The runs below search for the pressure that gives Al2O3 (R-3c) a mean nearest-neighbour distance of 1.8333 Å, allowing 0.0007 Å either way. They were done with LDA in SIESTA 5.4.2. Calculations exist at 0, 2, 4 and 6 GPa. Settings in between were not run.

Starting at 0 GPa, the calculation gives 1.8430 Å. At this point the value is too high. The search continues on the side given by the fact that pressure usually brings the atoms closer together, which leads to 2 GPa and a result of 1.8382 Å. A linear estimate from the last two runs gives about 4.0 GPa. The next run is therefore at 4 GPa, the nearest available setting, and the result is 1.8336 Å. Since this falls within the tolerance, the search is complete.